# Setting the refractive index at 589 nm of ScN (zinc blende) by variation of share of Sc replaced by Ga

Calculations with HSE06, performed in VASP, were used to establish at which share of Sc replaced by Ga the refractive index at 589 nm of ScN (zinc blende) came to 2.382 within a tolerance of 0.006. Only the settings 0, 25, 62.5, 75 and 100 % were accessible to the calculations.

At 62.5 %, the initial calculation yielded 2.337. The value was below the target. To establish the direction of change, a second run was made at 100 %, and it gave 2.218. Reversing the direction, the next run was made at 0 %, where the value was 2.399. The results at 0 % and 62.5 % bracketed the target. A run at 25 %, which lay between them, gave 2.385. The target was reached at 25 %, with a value of 2.385. The search had taken four runs.